We are looking among 16 crystals that contain aluminium for one with a maximum zone-centre phonon frequency without LO shift of 1124 cm⁻¹, give or take 30 cm⁻¹. Each candidate is calculated separately with SevenNet-l3i5 in SevenNet.

We already have the mean atomic mass of each candidate, shown below.

\begin{tabular}{lr}
\hline
candidate & mean atomic mass (u) \\
\hline
NaAlSiO4 (P6\_3) & 20.29 \\
Al2SnC2 (P-3m1) & 39.34 \\
AlGa2As3 (Imm2) & 65.20 \\
Al4GeO8 (C2/m) & 23.73 \\
TiAl2Bi3O9 (P4/mmm) & 58.18 \\
Al4CoNi2Ir (Pmmm) & 59.56 \\
AlCuSb4O12 (P2/m) & 42.75 \\
V4AlTe8 (F-43m) & 96.27 \\
Al6NiRh2Ru3 (Immm) & 60.80 \\
Al2NiRu (P4/mmm) & 53.43 \\
Al2Co3Ru3 (P-6m2) & 66.75 \\
AlAuO3 (C2/c) & 54.39 \\
AlGaCdTe4 (I-4) & 102.79 \\
Mg2NbAlO6 (Fm-3m) & 26.45 \\
BaHfAl2O6 (R32) & 46.58 \\
AlIn3Bi2P2 (R3m) & 106.42 \\
\hline
\end{tabular}

The choice follows a trend seen for crystals that contain aluminium. Earlier results show that a higher mean atomic mass mostly comes with a lower maximum zone-centre phonon frequency without LO shift.

The first calculation, for V4AlTe8, gives a maximum zone-centre phonon frequency without LO shift of 279 cm⁻¹. Since that is too low, we choose NaAlSiO4, with a lower mean atomic mass of 20.29 u, and obtain 1103 cm⁻¹. That is close enough to 1124 cm⁻¹. This crystal is the answer, and the search took two runs.